### Solution sheet: density of states near the Fermi level of crystals that contain rhodium

We look for a crystal with a density of states near the Fermi level of 0.94 states/eV per atom, allowing 0.03 states/eV per atom. There are 12 candidates, all crystals that contain rhodium. The calculations use r2SCAN in GPAW 26.7.0, one candidate at a time. The mean atomic mass of each candidate is already known:

| candidate | structure | mean atomic mass (u) |
|---|---|---|
| SrRh2Ge2 | I4/mmm | 88 |
| BaRh2Bi2 | I4/mmm | 152 |
| Al2CuRh | P4/mmm | 55 |
| NiPt2Rh | P3m1 | 138 |
| RhRu7 | P-6m2 | 101 |
| Rh3Si2Se2 | R-3m | 75 |
| Cu5RhMo2 | Amm2 | 77 |
| Al2Rh | P4/mmm | 52 |
| LiIn2Rh | Heusler | 85 |
| ZnRh | CsCl type | 84 |
| MnRh | CsCl type | 79 |
| Ag5RhMo2 | Amm2 | 104 |

We choose by mean atomic mass. For crystals that contain rhodium, a higher mean atomic mass has mostly gone with a higher density of states near the Fermi level.

We begin with Cu5RhMo2 and get 0.72 states/eV per atom. That is too low. So a crystal with a higher mean atomic mass is next: RhRu7, with 101 u. It gives 0.81 states/eV per atom. Linear estimate for the mean atomic mass: about 136 u. Nearest remaining candidate: NiPt2Rh, with 138 u. Result: 1.11 states/eV per atom. The result is above the target. We pick a crystal with a lower mean atomic mass. This is Ag5RhMo2, at 104 u. It gives 0.93 states/eV per atom. This crystal fits. The search stops here.